At which biaxial strain in the (100) plane does the strain normal to the plane of TaNb3O8 (C222) reach −1.4 %, within 0.1 %? Calculations with r2SCAN in VASP are used to find out. Results can be obtained at -2, -1, +1 and +2 %, but not at intermediate settings.

At −2 %, the starting point, the result is 1.5 %. It is established that a crystal that is stretched in a plane usually gets thinner across it. With the value so far too high, the search continues at +1 %. The result is −0.7 %.

The last two runs, joined by a straight line, meet the target near +2.0 %. Of the available settings, +2 % is closest. It gives −1.4 %. The target was −1.4 %. This result is within the tolerance, so no further run is needed.